Out of 12 crystals that contain palladium, we wanted the one whose maximum zone-centre phonon frequency without LO shift is 228 cm⁻¹, give or take 6 cm⁻¹. Each candidate was calculated in turn with LDA, using VASP.

The mean atomic mass of every candidate was known beforehand. Here it is:

| candidate | structure | mean atomic mass (u) |
|---|---|---|
| Al3NiPd | P3m1 | 49 |
| BePd | CsCl type | 58 |
| LiPd2Sn | Heusler | 85 |
| Zn2PdRu | Pmm2 | 85 |
| Li2PdSb | F-43m | 61 |
| Li2AuPd | Heusler | 79 |
| PdAs2 | C2/c | 85 |
| AuHgPd2 | Heusler | 153 |
| Ni2PdSn | Heusler | 86 |
| SrPd5 | P6/mmm | 103 |
| PdSn | NiAs type | 113 |
| BaPd5 | P6/mmm | 112 |

A helpful pattern from earlier work on crystals that contain palladium is that those with a higher mean atomic mass mostly have a lower maximum zone-centre phonon frequency without LO shift. We can use that to decide which candidate to try.

For the first run I took Li2AuPd, and the result is 456 cm⁻¹. That is too high, so the next candidate should have a higher mean atomic mass: AuHgPd2, with a mean atomic mass of 153 u. It gives 175 cm⁻¹. The value is too low. Going to a lower mean atomic mass leads to PdSn at 113 u, which gives 229 cm⁻¹. This crystal is the answer, since its result is within the tolerance of the target.